# Locating a wanted minimum direct gap among crystals that contain gallium

To find a minimum direct gap of 1.03 eV, within 0.10 eV, among 8 crystals that contain gallium, we evaluate the candidates one at a time with HSE06 in VASP. We take the geometries from an earlier relaxation with PBEsol. We already know the mean atomic mass of every candidate and list it below.

```
candidate   structure  mean atomic mass (u)
Sr3NbGaO7        I4mm                    45
GaIn2As2P          Cm                    80
ScGaN2         Pmc2_1                    36
Sc3Ga2InN6       P3m1                    39
Ga4InP5           R3m                    55
ZnGa2O4        spinel                    38
AlGa2Sb2As       Imm2                    81
Al2GaAs3         P3m1                    58
```

Earlier results indicate that, within crystals that contain gallium, the minimum direct gap is mostly smaller where the mean atomic mass is higher. This trend guides the selection. For the first candidate, ZnGa2O4, the calculation gives 4.53 eV. To bring the result down, the next candidate is AlGa2Sb2As, whose mean atomic mass of 81 u is higher. It gives 1.03 eV. This crystal is the one the search looks for, so the search ends.